### Matching a required surface energy within a set of films with (0001) faces that contain oxygen

The task is to find which of 12 films with (0001) faces that contain oxygen has a surface energy of 0.870 J/m², within 0.050 J/m². The surface energy is calculated for one candidate at a time with SevenNet-0 in SevenNet. Earlier calculations give the mean nearest-neighbour distance of each candidate, listed below.

```
candidate      crystal structure    film  mean nearest-neighbour distance (Å)
SnO2(0001)                P3_121   6.4 Å                                1.999
La2O3(0001)                P-3m1   6.2 Å                                2.424
SiO2(0001)                P3_121   5.5 Å                                1.582
MgSiO3(0001)                 R-3   4.6 Å                                1.824
GeO2(0001)                P3_221   5.8 Å                                1.712
TiCoO3(0001)                 R-3  14.0 Å                                1.915
Ni2O3(0001)                 R-3c   4.4 Å                                1.859
Ga3NO3(0001)              P6_3/m   7.8 Å                                1.828
LiTaO3(0001)                 R-3  14.5 Å                                1.964
Gd2O3(0001)                P-3m1   5.8 Å                                2.324
ZnSnO3(0001)                 R-3   9.5 Å                                2.002
InCu3O2(0001)               R-3m   9.7 Å                                1.938
```

Among films with (0001) faces that contain oxygen, a larger mean nearest-neighbour distance mostly goes with a lower surface energy, according to earlier results. This guides the choice of candidates. First calculated is MgSiO3(0001). Its surface energy comes out as 1.012 J/m². The result lies above the target. Next is Ni2O3(0001), whose mean nearest-neighbour distance of 1.859 Å is larger, and the calculation gives 0.732 J/m². With the value too low, Ga3NO3(0001) follows, with a smaller mean nearest-neighbour distance of 1.828 Å. It yields 1.002 J/m². Result of the search: no match. Over three runs, the computed values together with the search rule have placed the expected mean nearest-neighbour distance between 1.828 Å and 1.859 Å, and no untried candidate is in that range. The closest value obtained is 1.002 J/m² for Ga3NO3(0001).